Screening of films that contain zinc by work function

Among 11 films that contain zinc, the one with a work function of 4.352 eV, within 0.070 eV, was sought. The work function was calculated for one candidate at a time with PBEsol in VASP.

The candidates are listed below together with their mean nearest-neighbour distance, as determined in earlier calculations.

```json
[
  {"candidate": "Zn3TeO2(10-10)", "crystal structure": "–", "film": "8 Å, Te at the surface", "mean nearest-neighbour distance (Å)": 2.0653},
  {"candidate": "ZnNiAs2Te2(100)", "crystal structure": "Pmn2_1", "film": "8.7 Å", "mean nearest-neighbour distance (Å)": 2.4309},
  {"candidate": "ZnCo(11-20)", "crystal structure": "WC type", "film": "7.7 Å", "mean nearest-neighbour distance (Å)": 2.3754},
  {"candidate": "ZnNiS4(010)", "crystal structure": "P2_1/c", "film": "11.4 Å", "mean nearest-neighbour distance (Å)": 2.1657},
  {"candidate": "Ti6Zn2HgSn3(110)", "crystal structure": "–", "film": "7 Å, Zn at the surface", "mean nearest-neighbour distance (Å)": 2.7831},
  {"candidate": "ZnO(110)", "crystal structure": "rock salt", "film": "9.1 Å", "mean nearest-neighbour distance (Å)": 2.0461},
  {"candidate": "Mg2ZnNiSn2(11-20)", "crystal structure": "R3m", "film": "6.5 Å", "mean nearest-neighbour distance (Å)": 2.5981},
  {"candidate": "LaZnNi(10-10)", "crystal structure": "P-62m", "film": "18.5 Å", "mean nearest-neighbour distance (Å)": 2.6759},
  {"candidate": "Li5Zn2Pd7(11-20)", "crystal structure": "–", "film": "10 Å, Zn at the surface", "mean nearest-neighbour distance (Å)": 2.5810},
  {"candidate": "ZnCu(110)", "crystal structure": "CsCl type", "film": "8.2 Å", "mean nearest-neighbour distance (Å)": 2.5238},
  {"candidate": "LaZn2(110)", "crystal structure": "Imma", "film": "3.9 Å", "mean nearest-neighbour distance (Å)": 2.7113}
]
```

For films that contain zinc, earlier results indicate that the work function is mostly smaller where the mean nearest-neighbour distance is larger. This was taken into account when the candidates were chosen.

1. A value of 4.875 eV was obtained for the first candidate, ZnNiS4(010).
2. Too high a result led to the choice of a crystal with a larger mean nearest-neighbour distance, namely ZnCo(11-20) (2.3754 Å), which yielded 4.361 eV.

This crystal is thus the one that was looked for, and no further candidates were calculated.